We look for the share of Pt replaced by Ag that gives Pt (fcc) a Young's modulus of 156.91 GPa, within 9.00 GPa. Each run is a PBEsol calculation in VASP 6.6.1. Pick the setting from this list: 0, 50, 75 and 100 %. Other values cannot be run.

First we calculate at 100 %. This gives 95.84 GPa. Our first run took an end setting. The value came out too low. So we can only move in one direction. We try 75 % and get 111.97 GPa. A straight line through the last two runs reaches the target at about 5 %. The nearest available setting is 0 %. It gives 184.23 GPa. A linear estimate from the last two runs gives about 28 %. The nearest setting available is 50 %. There we get 138.07 GPa. The search ends without a match. The results for 0 % and 50 % enclose 156.91 GPa, but both miss the tolerance. We report 50 %, which gives 138.07 GPa. A straight line between the two points gives roughly 30 %.